Tuning the volume per atom of Zr2HfTiN4 (Pmm2) by biaxial strain in the (001) plane

At what biaxial strain in the (001) plane does the volume per atom of Zr2HfTiN4 (Pmm2) reach 11.336 Å³, within 0.040 Å³? To be settled by PBEsol calculations in VASP 6.6.1. Only -3, -1.5, 0, +1.5 and +3 % can be run, and nothing else is available.

The first calculation, at 0 %, comes out at 11.128 Å³. The result is too low, and stretching a crystal usually gives it more volume. Moved to +3 % accordingly, which gives 11.582 Å³. From a linear estimate the target lies at about +1.4 %. The run at +1.5 %, as near as is available, gives 11.350 Å³. This is close enough to 11.336 Å³, so the search ends here, after three runs.